## Matching the change in volume per atom of CaRh2 (cubic Laves) to a target value through the pressure

For CaRh2 (cubic Laves), the pressure giving a change in volume per atom of −5.9 % (within 0.2 %) is determined by a series of WC runs in SIESTA 5.4.2. Calculations are available for 2.5, 5, 7.5 and 10 GPa only.

At 7.5 GPa, the first run yields −4.6 %.

With the value too high and only one run available, the direction is unknown. A second run is therefore made at 2.5 GPa, giving −1.7 %.

A linear estimate from the last two runs places the target at about 9.7 GPa, so the nearest available setting, 10 GPa, is used. It gives −5.9 %.

This is within the tolerance, and the search is ended.

All runs described above are listed below in the order in which they were made.

```
pressure (GPa)  change in volume (%)
7.5                             −4.6
2.5                             −1.7
10                              −5.9
```